I searched for the pressure that gave Mg2Pb (antifluorite) a lattice parameter a of 6.6391 Å within 0.0200 Å, calculating each setting with r2SCAN in VASP 6.6.1. Runs were possible at 0, 2, 4 and 8 GPa and at no other settings.

I started at 0 GPa, which gave 6.8229 Å. The result so far was too high, and pressure usually shortens the lattice parameters. That pointed to 2 GPa as the next setting, which gave 6.7254 Å. The last two runs, joined by a straight line, pointed to about 3.8 GPa. The closest setting I could use was 4 GPa, and it gave 6.6439 Å. That was within the tolerance of the target, so the search stopped there.